Calculations with PET-OMat-S in UPET 0.3.1 are used, one candidate at a time, to find which of 11 crystals of space group P3m1 that contain phosphorus has a maximum zone-centre phonon frequency without LO shift of 368.58 cm⁻¹ to within 10.00 cm⁻¹.

Listed in the following table is the bulk modulus of each candidate, as obtained in earlier calculations.

```
candidate   bulk modulus (GPa)
Al3Ga3SbP5                69.5
AlGa2PN2                 115.4
Ga3P2N                    87.5
In8P3N5                   84.3
Al8P3N5                  122.9
Ga5InP6                   71.9
CaGeP2                    39.3
ScAlP2                    67.1
Ga8P3N5                  109.5
Ta2NbMoP4                195.0
In6SbP5                   52.1
```

Within crystals of space group P3m1 that contain phosphorus, earlier results show that the maximum zone-centre phonon frequency without LO shift is mostly higher where the bulk modulus is higher. This tendency guides the selection. With In6SbP5 as the first candidate, the result is 312.11 cm⁻¹. The result is too low, so the next candidate should have a higher bulk modulus: Al3Ga3SbP5, at 69.5 GPa, which gives 438.07 cm⁻¹. According to a linear estimate from the last two results, the target lies at a bulk modulus of about 59.9 GPa. Among those left, ScAlP2 is nearest (67.1 GPa) and gives 377.14 cm⁻¹. Since the result is close enough to the target of 368.58 cm⁻¹, this is the crystal sought, found after three runs.